The strain along [100] under uniaxial stress at which the density of HfTi2WSi4 (Pm) equals 7.84 g/cm³, to within 0.01 g/cm³, is found by calculations in UPET with PET-MAD-S 1.6. Runs can be carried out at -0.8, 0, +0.8 and +1.6 % and at no other setting.

The first run, at −0.8 %, gives 7.93 g/cm³. The value so far is too high. Since stretching a crystal usually lowers its density, the next run uses 0 %. It gives 7.90 g/cm³. From the last two runs, a straight line puts the target near +1.60 %. Taking the closest setting, +1.6 %, gives 7.84 g/cm³. The result lies within the tolerance, and the search stops here, after three runs.